Suppose we want the volume per atom of BP (zinc blende) to be 12.02 Å³, give or take 0.01 Å³. What strain along [001] under uniaxial stress is needed? Calculations with GFN1-xTB, using tblite, will tell us. Each calculation has to use one of the settings listed here: 0, +0.8, +1.6 and +2.4 %.

We begin at +1.6 %, which gives 12.07 Å³. So far the value is too high. Since stretching a crystal usually gives it more volume, the next setting to try is +0.8 %, which gives 12.02 Å³. The result is close enough to the target value of 12.02 Å³, so no further runs are needed.